Using SevenNet-0 in SevenNet, we searched for the shear strain between [001] and [010] giving a mean nearest-neighbour distance of 2.1685 Å for HfMo3N4 (P2/m), to within 0.0040 Å. Runs were possible only at 0, +2.25, +4.5 and +6.75 %.

The search began at +2.25 %, with a result of 2.1756 Å. The value was above the target, and the direction was not yet known, so we tried 0 % next. This gave 2.1888 Å. A straight line through the last two runs reached the target at about +3.5 %. The nearest available setting was +4.5 %, which gave 2.1570 Å. Between the neighbouring settings +2.25 % and +4.5 % the result passed the target of 2.1685 Å, but both values were outside the tolerance. We therefore recorded +2.25 %, whose value of 2.1756 Å was closest, and noted that a straight line between the two results reached the target at about +3.1 %.